CoPd (R-3m): the biaxial strain in the (0001) plane is sought at which the volume per atom equals 12.94 Å³ within 0.02 Å³. Runs use MEAM in LAMMPS. The available settings are limited to -2.25, -1.5, -0.75 and 0 %.

The search begins at 0 %, with a result of 13.16 Å³. Current result: too high. Because stretching a crystal usually gives it more volume, the search moves to -0.75 %. Result: 13.05 Å³. A straight line through the last two runs reaches the target at about -1.50 %. The nearest available setting, -1.5 %, gives 12.94 Å³. This is within tolerance. The search ends.